Target: a volume per atom of 23.3 Å³ for CaSi (Cmcm), within 0.1 Å³. The biaxial strain in the (001) plane is varied in PET-OMAD-S runs with UPET. Runs are possible only at -0.8, 0, +0.8 and +1.6 %.

The search starts at 0 %, which gives 23.0 Å³.

The value so far is too low. Since stretching a crystal usually gives it more volume, the next run uses +0.8 %, which gives 23.3 Å³. That is close enough to the target of 23.3 Å³, and the search stops after two runs.